This section searches 12 crystals that contain ruthenium for a crystal with a density of states near the Fermi level of 0.601 states/eV per atom, to within 0.020 states/eV per atom. Each candidate in turn is calculated in FLEUR MaX-R8.1 with LDA. Relaxation of the crystal structures had been carried out with r2SCAN before the present calculations. Already available for all candidates is the mean atomic mass, listed in the following table.

| candidate | mean atomic mass (u) |
|---|---|
| Al3Ni2Ru (P-3m1) | 49.90 |
| AlRu (CsCl type) | 64.03 |
| Ti3Nb2Ru5 (P2/m) | 83.48 |
| Pd3Ru (Cu3Au type) | 105.08 |
| Co2RuSi6 (P-3m1) | 43.05 |
| NbAlRu2 (Heusler) | 80.51 |
| ZrRuPb2O6 (Fm-3m) | 70.27 |
| TiTa2Ru3 (P4/mmm) | 118.83 |
| Nb2Ru3MoSi3 (Amm2) | 74.36 |
| IrRu5WMo (Amm2) | 122.17 |
| Ta2Ru3MoSi3 (Amm2) | 93.92 |
| Al2CoRu (P4/mmm) | 53.49 |

Earlier results for crystals that contain ruthenium show that those with a higher mean atomic mass mostly have a higher density of states near the Fermi level. This trend guides the choice of candidates.

The search starts with Nb2Ru3MoSi3. Its density of states near the Fermi level is 0.744 states/eV per atom. This is too high, so a crystal with a lower mean atomic mass comes next: AlRu, with 64.03 u. It gives 0.784 states/eV per atom. With AlRu, the result departs from the target rather than approaching it. This shows that the mean atomic mass is not all that matters, and the search continues. Since the value exceeds the target, the search moves to Al3Ni2Ru, whose mean atomic mass of 49.90 u is lower. Its result is 0.518 states/eV per atom. A straight line through the last two results puts the target at a mean atomic mass of about 54.31 u. Of the crystals left, Al2CoRu comes nearest, at 53.49 u, and gives 0.594 states/eV per atom. This crystal is the one sought, and the search ends after four runs.